This section looks for the share of In replaced by Y that gives Ga3InN4 (Pm) a density of 6.049 g/cm³, allowing a tolerance of 0.040 g/cm³. The calculations were carried out with PET-OMat-S in UPET 0.3.1. It should be said that runs could only be carried out at 0, 33.3, 66.7 and 100 %, and no intermediate settings were considered.

The first run, at 100 %, gives 5.524 g/cm³. The first run used the setting at one end of the available range, and the value it gave was too low. This meant that only the settings on one side of it were left to try, so the next run used 33.3 %, which gave 5.954 g/cm³. The last step went the right way but not far enough, so the next run was further on, at 0 %. It gives 6.174 g/cm³. No setting gave a result within the tolerance. The target of 6.049 g/cm³ lies between the results for 0 % and 33.3 %, which are neighbouring settings, but neither is close enough. The nearer of the two is 33.3 %, with 5.954 g/cm³, and a straight line between the two results reaches the target at about 19 %.